Sought: the biaxial strain in the (001) plane that gives K4ZnP2 (C222_1) a volume per atom of 33.42 Å³ ± 0.10 Å³. Method: r2SCAN. Program: VASP. Calculations are available only at 0, +1.5, +3 and +4.5 %.

The search begins at 0 % with a result of 31.38 Å³. The result is too low. The next setting, +3 %, was taken on the side indicated by the fact that stretching a crystal usually gives it more volume. It gave 32.75 Å³. A straight line through the last two runs reaches the target at about +4.5 %. The nearest available setting is +4.5 %, which gives 33.43 Å³. The deviation from the target 33.42 Å³ is within the tolerance, so the search stops here.